Using PBE0 in VASP 6.6.1, we calculate the band gap of 16 crystals that contain bromine one by one until a value of 6.9 eV, within 0.3 eV, is found. All structures used here were relaxed beforehand with PBEsol.

The table below lists the known mean atomic mass of every candidate.

| candidate | structure | mean atomic mass (u) |
|---|---|---|
| CsRbPb2IBr2Cl3 | Pmm2 | 102.6 |
| LiBr | zinc blende | 43.4 |
| Li2BrCl | P4/mmm | 32.3 |
| Ba4GeBr4 | P-43m | 104.6 |
| Cs4BrN | P-43m | 104.3 |
| Ca6As2Br3Cl3 | P-4m2 | 52.6 |
| K4Br3Cl | Im-3m | 53.9 |
| Cs2SnI3Br3 | Fmm2 | 111.7 |
| Rb2Sn2BrCl5 | Cmmm | 66.6 |
| CsRbSnI3Br3 | C2 | 106.4 |
| MgSn2Br6 | P-31m | 82.3 |
| K4IBr2Cl | I4/mmm | 59.8 |
| Cs8BrN2Cl | F-43m | 100.6 |
| CaBr2 | Pnnm | 66.6 |
| Cu4BrN | P-43m | 58.0 |
| Cs2PtBr6 | Fm-3m | 104.5 |

In crystals that contain bromine, as earlier results show, those with a higher mean atomic mass mostly have a smaller band gap. The search is directed accordingly.

1. We start with K4IBr2Cl, which gives 5.8 eV.
2. This is too low, so a crystal with a lower mean atomic mass comes next: LiBr, whose mean atomic mass is 43.4 u. It gives 6.9 eV.

With 6.9 eV, LiBr meets the target, so two runs were needed in total.